Matching a surface energy within films that contain tungsten

We search 11 films that contain tungsten for a surface energy of 2.8 J/m² within 0.1 J/m², running PBE in the unnamed plane-wave code for one candidate after another. Known values of mean nearest-neighbour distance from earlier calculations are collected here for all candidates.

| candidate | crystal structure | film | mean nearest-neighbour distance (Å) |
|---|---|---|---|
| VW2N3(010) | Amm2 | 8.5 Å | 2.09 |
| WMoN(110) | Imma | 6.0 Å | 2.01 |
| W2MoSi4Ge2(110) | Imm2 | 9.3 Å | 2.55 |
| MgWO4(010) | P2/c | 11.5 Å | 1.87 |
| IrWO5(110) | Amm2 | 6.8 Å | 1.81 |
| In2WO6(001) | P4_2/mnm | 9.6 Å | 1.97 |
| WC(10-10) | wurtzite | 10.8 Å | 2.00 |
| HfVWC3(11-20) | P3m1 | 7.8 Å | 2.05 |
| TaWSi2Ge2(100) | C2/m | 16.4 Å | 2.65 |
| Ti3WC4(11-20) | R-3m | 4.6 Å | 2.10 |
| Nb2WCN2(11-20) | P3m1 | 4.4 Å | 2.09 |

Among films that contain tungsten, a larger mean nearest-neighbour distance has mostly gone with a higher surface energy in earlier results. The search uses this to pick candidates.

1. The first candidate is Nb2WCN2(11-20), with a surface energy of 3.0 J/m².
2. Since the value is too high, we choose HfVWC3(11-20), whose mean nearest-neighbour distance is smaller at 2.05 Å. The result is 2.8 J/m².

The search therefore ends here, with this crystal as the one sought.